Which strain along [110] under uniaxial stress puts the density of Sc4InN5 (I4/mmm) where we want it

We want the strain along [110] under uniaxial stress at which Sc4InN5 (I4/mmm) has a density of 5.16 g/cm³, give or take 0.01 g/cm³. The runs below use PET-OMat-S+D3(BJ) in UPET 0.3.1. The settings available are 0, +1, +2 and +3 %. No other values can be run.

I started at 0 %, which gives 5.25 g/cm³. At this point the result is too high. The physics helps here: stretching a crystal usually lowers its density. So +2 % is the sensible next step, and it returns 5.19 g/cm³. A linear estimate from the last two runs says about +3.0 %. So the next run is at +3 %, the nearest available, giving 5.16 g/cm³. That meets the target within the tolerance, and the search ends here.

The table below lists every run from above in the order it was carried out.

| strain (%) | density (g/cm³) |
|---|---|
| 0 | 5.25 |
| 2 | 5.19 |
| 3 | 5.16 |